Calculations with WC in SIESTA are used to determine the biaxial strain in the (001) plane at which Ba3HfTi2O9 (Pmm2) has a minimum direct gap of 2.44 eV, within 0.01 eV. The crystal structures were relaxed beforehand with r2SCAN. Because the runs were restricted to -0.8, 0, +0.8 and +1.6 %, intermediate settings are not considered here.

The first run, at 0 %, gives 2.49 eV. The value is too high. Since one run alone does not indicate the direction, a second calculation follows at +1.6 %, yielding 2.39 eV. The last two runs, joined by a straight line, point to roughly +0.80 %. Since +0.8 % is the nearest setting available, it is calculated next and gives 2.44 eV. That value is acceptable, and the search is complete.